To find the biaxial strain in the (0001) plane at which Li2HCl (R-3m) has a minimum optical phonon frequency of 216.86 cm⁻¹ (within 1.00 cm⁻¹), I ran a series of PBEsol calculations in GPAW. Runs are possible at 0, +1, +2 and +3 % and at no other settings.

At 0 %, the calculation gives 231.32 cm⁻¹. Since the starting point was an extreme setting and the result was too high, the search can only move in one direction. The next candidate is +1 %, and it yields 224.48 cm⁻¹.

A straight line through the last two runs reaches the target at about +2.1 %. The nearest available setting is +2 %, which gave 216.44 cm⁻¹. That is close enough to the target of 216.86 cm⁻¹, and the search concludes after three runs.

For reference, the table below lists all runs described above, in the order in which they were made.

\begin{tabular}{lr}
\hline
strain (\%) & min. optical phonon at Γ (cm⁻¹) \\
\hline
0 & 231.32 \\
1 & 224.48 \\
2 & 216.44 \\
\hline
\end{tabular}